I tried to determine the share of Al replaced by In at which AlN (wurtzite) reaches a lattice parameter a of 3.1642 Å, allowing a deviation of 0.0200 Å. All runs were done with r2SCAN in the unnamed code. Runs were possible only at 0, 16.7, 66.7, 83.3 and 100 %, so I had to choose from these values.

I began with a run at 66.7 %, which gave 3.3980 Å.

The value was above the target, but with only one run I did not know in which direction to change the setting. I therefore tried 16.7 % next and got 3.1756 Å. Since this lies within the tolerance, I took it as the final result and stopped.